## Finding the biaxial strain in the (100) plane that gives MnAu (C2/m) a target volume per atom

The aim of this search is to find the biaxial strain in the (100) plane at which the volume per atom of MnAu (C2/m) reaches 15.215 Å³, within 0.020 Å³. Each run is a PBEsol calculation in Quantum ESPRESSO. Calculations are possible at -1.5, -1, -0.5 and 0 %. Settings in between these values are not covered.

At -1.5 %, the first calculation gives 15.120 Å³.

Because stretching a crystal usually gives it more volume, and the value so far is too low, the workflow moves to -0.5 %. This run gives 15.309 Å³.

A linear estimate from the last two results places the target near -1.00 %. The next run is therefore at -1 %, the closest setting available, and it gives 15.213 Å³.

This result is within the tolerance, so the search ends here.